Goal of this workflow: among 14 crystals of space group P4/mmm, find one whose mean nearest-neighbour distance is within 0.050 Å of 2.702 Å. The candidates are calculated one at a time in VASP 6.6.1 at the r2SCAN level.

Each candidate's mean atomic mass is available from the outset and is listed below.

| candidate | mean atomic mass (u) |
|---|---|
| ScAl2GaAs4 | 58.5 |
| Sn3PbSe2S2 | 98.2 |
| CdSnSe2 | 97.3 |
| KSn2BiO6 | 58.1 |
| BaSc2SnO6 | 44.2 |
| ZnSnS2 | 62.1 |
| La2CuAg | 112.3 |
| Mg4GeSn | 48.1 |
| BaSr2Sn3O9 | 54.2 |
| Rb2AlTlCl6 | 61.5 |
| BaSc2ZrO6 | 41.4 |
| CsN3 | 43.7 |
| Sr3HfMn2O9 | 46.3 |
| GaH2F | 22.7 |

In earlier results for crystals of space group P4/mmm, the mean nearest-neighbour distance was mostly larger where the mean atomic mass was higher. We use that to pick the next candidate. To begin, we calculate Sn3PbSe2S2 and obtain 2.978 Å. We need to come down, so we try ZnSnS2, whose mean atomic mass of 62.1 u is lower. The calculation gives 2.718 Å. This crystal meets the target within the tolerance. The search took two runs in total.